We searched 9 crystals of the CdI2 type for one with a Fermi velocity of 2.812 ×10⁵ m/s (within 0.090 ×10⁵ m/s). Candidates were calculated one after another with LDA in GPAW 26.7.0. Structure relaxation had been done in advance, with r2SCAN+D3(BJ). The table below gives the known mean atomic mass of each candidate.

\begin{tabular}{lr}
\hline
candidate & mean atomic mass (u) \\
\hline
HfTe2 & 145 \\
SiTe2 & 94 \\
NbTe2 & 116 \\
VSe2 & 70 \\
TiS2 & 37 \\
TaS2 & 82 \\
PtSe2 & 118 \\
TiSe2 & 69 \\
BiS2 & 91 \\
\hline
\end{tabular}

Earlier results had shown that, for crystals of the CdI2 type, the mean atomic mass and Fermi velocity mostly rise together, a higher mean atomic mass going with a higher Fermi velocity. This informed the choice.

1. We started with PtSe2, which gave 3.799 ×10⁵ m/s.
2. This was too high, so a crystal with a lower mean atomic mass came next: TaS2, whose mean atomic mass is 82 u. It gave 5.111 ×10⁵ m/s.
3. Against the rule of thumb, TaS2 took the result further from the target. The mean atomic mass alone did not decide it, and we continued. Since the result was too high, we chose TiS2, with a lower mean atomic mass (37 u). Its result was 2.866 ×10⁵ m/s.

The result was within the tolerance, and the search ended with this crystal.